### Finding the share of N replaced by C that gives Ti3NbN4 (Cmmm) the wanted lattice parameter b

The task here is to find the share of N replaced by C at which Ti3NbN4 (Cmmm) has a lattice parameter b of 8.5261 Å, allowing 0.0030 Å either way. The calculations use PET-OMAD-S in UPET 0.3.1. For this question, I am limited to 0, 6.25, 12.5 and 25 %.

I start with a run at 0 % and obtain 8.4962 Å. Since I began at an extreme setting and the value was too low, every remaining candidate lies on one side of it. I therefore move to 6.25 % and obtain 8.5154 Å. The linear estimate from the last two runs puts the target at about 9.7 %. The nearest setting I can use is 12.5 %, and there I get 8.5271 Å. The result is close enough to the target, so I end the search after three runs.